For Cs2SrV4O12 (P4/mmm), the question is which strain along [001] under uniaxial stress gives a uniaxial stress of 0.951 GPa, with a tolerance of 0.200 GPa. The runs use MACE-MPA-0+D3(BJ) in MACE. Calculations are available only at -3, -1.5, +1.5 and +3 %.

The search begins at −3 %, which gives −2.061 GPa.

The value found up to this point is too low. More stretching needs more tensile stress, so the search moves to +1.5 %, where the result is 0.890 GPa. The result is within the tolerance, and with that the search is complete after two runs.